**ZrO2 (P4_2/nmc): reaching a target band gap by varying the biaxial strain in the (001) plane**

Question: at which biaxial strain in the (001) plane does the band gap of ZrO2 (P4_2/nmc) reach 4.14 eV, within 0.02 eV? Calculations with PBEsol in Quantum ESPRESSO answer it. Runs are available only at -2.4, -1.2, 0, +1.2 and +2.4 %.

At 0 %, the first run gives 4.00 eV. This is below the target. To find the direction, a second run is made at -1.2 %. It gives 4.10 eV.

That step was too small. The next run goes further, to -2.4 %. It gives 4.15 eV. This meets the target. At -2.4 % the value is 4.15 eV. The search took three runs. For exactly 4.14 eV, interpolation between runs gives about -2.16 %.

The runs above are collected in the following table, oldest first.

```
strain (%)  band gap (eV)
0                    4.00
-1.2                 4.10
-2.4                 4.15
```